Which biaxial strain in the (010) plane gives BeCd2HgTe4 (Pm) the minimum direct gap we want

At what biaxial strain in the (010) plane does the minimum direct gap of BeCd2HgTe4 (Pm) come to 0.590 eV (within 0.010 eV)? To find out, we ran PBE calculations in VASP 6.6.1. Only a fixed set of settings is available for runs, namely -1.5, -0.75, 0, +0.75 and +1.5 %.

Starting at 0 %, we get 0.563 eV.
That is too low, and from one run we cannot tell which way to go, so the second run is at +1.5 %. It gives 0.415 eV.
The last step went the wrong way, so the next run is on the other side, at −1.5 %. It gives 0.649 eV.
A straight line through the last two runs reaches the target at about −0.74 %. The nearest available setting is −0.75 %, which gives 0.630 eV.
Between the neighbouring settings −0.75 % and 0 %, the result passes 0.590 eV, but neither run is close enough to count. The best we have is 0 %, with 0.563 eV. If the result changed linearly between the two, the target would be reached at about −0.30 %.

All runs mentioned so far are listed below in the order they were carried out.

| strain (%) | minimum direct gap (eV) |
|---|---|
| 0 | 0.563 |
| 1.5 | 0.415 |
| −1.5 | 0.649 |
| −0.75 | 0.630 |